The task is to identify which of 10 crystals that contain sulfur has a Young's modulus of 98.7 GPa within 2.0 GPa. Candidates are calculated one after another with optB88-vdW, using SIESTA.

The following table lists the volume per atom of the candidates as determined in earlier calculations.

```
candidate           volume per atom (Å³)
SnS2 (P6_3mc)                       23.5
ZrS2 (P6_3mc)                       22.9
YS (rock salt)                      21.2
PdPtS2 (R3m)                        18.1
GaInS2 (R3m)                        25.0
ZnBeS2 (P3m1)                       17.4
GaInS2 (P-6m2)                      24.6
Al2SeS (R3m)                        24.1
VCu3SeS3 (R3m)                      20.2
Mg5TeSe2S2 (I-4m2)                  26.9
```

In earlier results for crystals that contain sulfur, the volume per atom and the Young's modulus mostly change in opposite directions. This relation, limited to crystals that contain sulfur, served as a guide in the search.

A first calculation is performed for PdPtS2 and yields a Young's modulus of 68.9 GPa. Since the value is too low, the search moves to a smaller volume per atom. For ZnBeS2, with 17.4 Å³, 98.1 GPa is obtained. This crystal is thus the one sought, and no further candidates were calculated. In total, two runs were made.